### Search for a prescribed density among crystals of three elements

Using the unnamed code with r2SCAN, we screen 10 crystals of three elements one by one for a density of 4.898 g/cm³ within 0.300 g/cm³. The table gives the known mean atomic mass of every candidate.

| candidate | mean atomic mass (u) |
|---|---|
| Ga3InSb4 (Amm2) | 101.4 |
| Ti3AlB (Pm-3m) | 36.3 |
| YNbO4 (P2_1) | 41.0 |
| Fe2IrSn (F-43m) | 105.7 |
| TiGeO4 (P6_3mc) | 30.7 |
| NbBiO4 (P2/c) | 61.0 |
| CaLa3Sn2 (P-3m1) | 115.7 |
| Li4TiNb3 (Im-3m) | 44.3 |
| ZrNiO3 (R-3) | 39.6 |
| Cu2RhIr (P3m1) | 105.6 |

For crystals of three elements, earlier results link a higher mean atomic mass mostly to a higher density. This guides the selection.

1. First, Ti3AlB is calculated: 3.906 g/cm³.
2. The result falls short of the target. Next is Li4TiNb3, with a higher mean atomic mass of 44.3 u, which yields 4.815 g/cm³.

This crystal fulfils the requirement, and the search is complete after two runs.